Determination of the biaxial strain in the (0001) plane at which LaAl2BiO6 (R32) attains a prescribed density

At which biaxial strain in the (0001) plane does the density of LaAl2BiO6 (R32) come to 7.67 g/cm³, within 0.01 g/cm³? Calculations with CHGNet 0.3.0+D3(BJ), carried out in the chgnet package, are used to answer this. Calculations can be carried out only at the following settings: -1.5, -0.75, 0, +0.75 and +1.5 %.

The initial calculation at 0 % yields 7.60 g/cm³. The result so far is too low, and since stretching a crystal usually lowers its density, the setting -1.5 % is the appropriate next step. It gives 7.75 g/cm³. Taking the last two runs and assuming a straight line, the target is expected near -0.70 %. The nearest possible setting is -0.75 %, and it gives 7.67 g/cm³. This lies within the tolerance of the target value, and no further runs are needed.